My aim is a crystal among 11 point defects in crystals that contain germanium with a maximum gap near the Fermi level of 1.64 eV, give or take 0.06 eV. I run r2SCAN calculations in VASP 6.6.1 for one candidate after another. For each candidate, the distance to the site's neighbours from earlier calculations is listed below.

```
candidate	crystal structure	defect	mean distance to neighbours (Å)
Si5Ge7	R3	As-doped, cell of 24 atoms	2.478
GeSiC2	P-4m2	As-doped, cell of 32 atoms	2.239
Ge4Te3Se	Cm	Sb-doped, cell of 24 atoms	2.932
Si3GeO8	Immm	Ga-doped, cell of 36 atoms	1.919
TiSi2GeO8	Pm	Ga-doped, cell of 48 atoms	1.942
SiGe9	I-4m2	Al-doped, cell of 30 atoms	2.456
SiGeO4	Cmmm	12.5% N, −1% biaxial strain in the (001) plane	1.857
Si3Ge5Sn2	Cm	Ga-doped, cell of 30 atoms	2.445
Si13Ge3	Cm	Ga-doped, cell of 32 atoms	2.406
Si7Ge	P-42m	Ga-doped, +2.4% biaxial strain in the (001) plane, cell of 32 atoms	2.421
GeSn3O8	Immm	N-doped, cell of 24 atoms	2.070
```

For point defects in crystals that contain germanium, the maximum gap near the Fermi level is mostly smaller where the distance to the site's neighbours is larger, according to earlier results. This guided my choice.

First I calculated Ga-doped Si7Ge, and the maximum gap near the Fermi level is 0.30 eV. The value is below the target. I therefore chose Ga-doped TiSi2GeO8, with its smaller distance to the site's neighbours of 1.942 Å, and got 1.92 eV. A straight line through the last two results puts the target at a distance to the site's neighbours of about 2.025 Å. Of the remaining candidates, N-doped GeSn3O8 comes nearest (2.070 Å), and it gives 1.64 eV. This crystal meets the target of 1.64 eV, and I stopped the search here.